### How I picked one of the crystals that contain vanadium for its formation energy

The question is which of 11 crystals that contain vanadium has a formation energy of −0.771 eV/atom, within 0.100 eV/atom. I calculated the formation energy one candidate at a time with PBE in GPAW. For each candidate, the mean nearest-neighbour distance is known from earlier calculations and is shown below.

| candidate | structure | mean nearest-neighbour distance (Å) |
|---|---|---|
| VMoP2 | Imm2 | 2.424 |
| ZrHfVO6 | P3m1 | 2.119 |
| VP | NiAs type | 2.401 |
| HfVSiC | P4/mmm | 2.327 |
| ScVGe4 | F222 | 2.669 |
| ScHf2V | Pmm2 | 2.990 |
| VO2 | rutile | 1.931 |
| V2PBr | Amm2 | 2.507 |
| TaVS5 | Pm | 2.330 |
| Ta2NbVSi2 | P3m1 | 2.528 |
| VFe2Sn | I4/mmm | 2.609 |

Earlier results for crystals that contain vanadium suggest that the formation energy is mostly higher when the mean nearest-neighbour distance is larger. That guided my choice.

For V2PBr, my first candidate, the formation energy is −0.395 eV/atom. With the value too high, the next candidate is VP, with a smaller mean nearest-neighbour distance (2.401 Å). It yields −0.832 eV/atom. That matches −0.771 eV/atom, so this is the crystal I was after, found in two runs.